Adjusting the biaxial strain in the plane normal to [001] to bring Ru (hcp) to a target pressure

The task is to find the biaxial strain in the plane normal to [001] for which the pressure of Ru (hcp) equals 9.7 GPa, allowing 1.0 GPa. Runs are done with PBE in the unnamed code. We are restricted to -4.59, -2.62, -2.48, -1.87, -1.39, -0.55, -0.47, -0.36, -0.34, +0.54, +1.24 and +1.38 %. Any other setting cannot be run.

Starting at +1.38 % gives -5.5 GPa.

As the value is too low and stretching a crystal lowers the pressure in it, the search moves to -0.47 %. This gives 2.1 GPa.

Drawing a straight line through the last two points puts the target near -2.320 %. The closest setting on offer is -2.48 %. Result: 12.6 GPa.

The last two runs, joined by a straight line, meet the target at roughly -1.925 %. Using -1.87 %, the nearest available, gives 9.1 GPa.

That meets the target of 9.7 GPa within tolerance. No further runs needed.

Summary of the runs above, earliest first.

```
strain (%)  pressure (GPa)
1.38                  -5.5
-0.47                  2.1
-2.48                 12.6
-1.87                  9.1
```